**Finding a crystal with a chosen substitution energy among germanium-doped crystals**

Our search covers 11 germanium-doped crystals. The target is a substitution energy of 0.68 eV with a tolerance of 0.06 eV. Each step is one calculation with MACE-MPA-0 in MACE. We start from values found in earlier calculations. The following table gives the change in volume per atom for each candidate.

```
candidate  crystal structure                                                             defect  change in volume (%)
AlGaAsP                  R3m                                         Ge-doped, cell of 28 atoms                  -0.3
Rh2Bi           antifluorite                                         Ge-doped, cell of 24 atoms                  -2.3
SiPbC2                 P-4m2                                         Ge-doped, cell of 32 atoms                   0.6
Al2InAs3                C222                                         Ge-doped, cell of 24 atoms                   0.7
Ga3Sb2As                  Pm                                         Ge-doped, cell of 24 atoms                   0.2
ZnSiAs2                I-42d                                         Ge-doped, cell of 32 atoms                   0.5
Ga2InP3                I-4m2                                         Ge-doped, cell of 30 atoms                   0.3
AlInAs2                P-4m2  Ge-doped, +3% biaxial strain in the (001) plane, cell of 32 atoms                   0.4
Cu2Sb                 P4/nmm                                         Ge-doped, cell of 24 atoms                  -1.8
Li6PtPb2               P-62m                                         Ge-doped, cell of 27 atoms                  -3.2
Nb3Ga3N8                  Pm                                         Ge-doped, cell of 28 atoms                  -1.1
```

For germanium-doped crystals, earlier results suggest a pattern. Where the change in volume per atom is larger, the substitution energy is mostly higher as well. We let this guide the search.

1. First in line is Ge-doped ZnSiAs2. The calculated substitution energy is 0.14 eV.
2. That is too low, so next we pick a crystal with a larger change in volume per atom: Ge-doped Al2InAs3, at 0.7 %. It gives 1.25 eV.
3. The value is above the target. We therefore choose Ge-doped SiPbC2, which has a smaller change in volume per atom of 0.6 %, and obtain 1.18 eV.

In all, three runs were made, and none produced the crystal we were after. The rule that steered the search, read together with these results, places the wanted change in volume per atom between 0.5 % and 0.6 %. No untried candidate has a value there. The closest was Ge-doped SiPbC2, at 1.18 eV.